At which pressure does the lattice parameter a of LiCoO2 (R-3m) come to 2.7967 Å, within 0.0030 Å? This is answered with calculations using PBEsol in VASP. At settings other than 0, 5, 10 and 15 GPa, no runs could be done.

At 0 GPa, the first calculation gives 2.8152 Å. Up to this point the value was too high. It is known that pressure usually shortens the lattice parameters, so the search moved to 5 GPa and obtained 2.7950 Å. This meets the target within the tolerance, which ended the search. Exactly 2.7967 Å would lie at about 4.58 GPa, based on interpolation between the runs.